Among 11 crystals of space group P4/nmm, find one with an effective electron mass of 0.31 mₑ to within 0.01 mₑ. Each candidate needs its own LDA calculation in GPAW.

From earlier calculations we have the minimum direct gap of all candidates. The table lists them.

| candidate | minimum direct gap (eV) |
|---|---|
| BaAgSF | 1.415 |
| PbO | 2.207 |
| BaCuSF | 1.438 |
| BaBrF | 4.560 |
| BaClF | 5.077 |
| CaAgTeF | 1.366 |
| BiClO | 2.908 |
| BaIF | 3.660 |
| SrAgTeF | 1.329 |
| NaMgSb | 1.149 |
| BiIO | 1.766 |

Earlier work on crystals of space group P4/nmm helps here. In those crystals, the effective electron mass mostly rises as the minimum direct gap rises. So we pick candidates accordingly.

First up is BaClF, with a result of 0.51 mₑ. That is too high. So we pick a crystal with a smaller minimum direct gap: PbO, whose minimum direct gap is 2.207 eV. It gives 0.29 mₑ. A straight line through the last two results puts the target at a minimum direct gap of about 2.468 eV. Of the candidates left, BiClO comes nearest, at 2.908 eV, and it gave 0.34 mₑ. No match, then. The minimum direct gap of the wanted crystal ought to lie between 2.207 eV and 2.908 eV. That follows from the results and from the rule that guided the search. Yet none of the remaining candidates has a minimum direct gap in that range. The best result was for PbO: 0.29 mₑ.